A wanted volume per atom for Li3N (P6_3/mmc) by adjusting the strain along [1-100] under uniaxial stress

Sought: the strain along [1-100] under uniaxial stress that brings the volume per atom of Li3N (P6_3/mmc) to 8.910 Å³, within 0.010 Å³. Each run uses WC in SIESTA. Runs are restricted to -3, -1.5, 0, +1.5 and +3 %, and the search is confined to these settings.

The search begins at −1.5 %, with a result of 8.730 Å³. It is known that stretching a crystal usually gives it more volume. Because the current value is too low, the next run used 0 % and obtained 8.801 Å³. Drawing a straight line through the last two results puts the target near +2.3 %. The run at +3 %, the nearest setting, gives 8.938 Å³. With the target between the results at 0 % and +3 %, the run at +1.5 % follows and gives 8.870 Å³. Between the adjacent settings +1.5 % and +3 % the result crosses 8.910 Å³, but neither lands within the tolerance, so no available setting fits. The nearest result is 8.938 Å³, from +3 %. A straight line through both results meets the target at roughly +2.4 %.